We want to know the pressure for which the change in volume per atom of HgS (rock salt) comes to -8.8 % within 0.3 %. Calculations with PBE, carried out in VASP, will tell us. The set of possible settings is fixed: runs can be made at 2, 4, 6 and 8 GPa, but not at any other value.

The first calculation, at 2 GPa, yields -2.8 %. Since the first run already sat at an end of the range and came out too high, the search can only move the other way. 4 GPa gives -5.1 %. The linear estimate based on the last two runs is about 7.2 GPa. Since 8 GPa is the nearest setting we have, we run there and find -9.0 %. That is close enough to the target of -8.8 %, and the search stops after three runs.